## Tuning the band gap of MgO (rock salt) through the share of O replaced by S

We look for the share of O replaced by S that gives MgO (rock salt) a band gap of 3.04 eV, within 0.08 eV, using revTPSS calculations in VASP 6.6.1. The available runs cover 0, 25, 50 and 100 % and nothing in between.

The search opens at 0 %, where the result is 4.67 eV. An extreme setting was tried first, and the result was too high. The settings on the far side of it do not exist, so the search turns to 50 %. This run gives 3.26 eV. The value moved toward the target without reaching it. Going further on, to 100 %, gives 3.04 eV. This lies close enough to the target to end the search.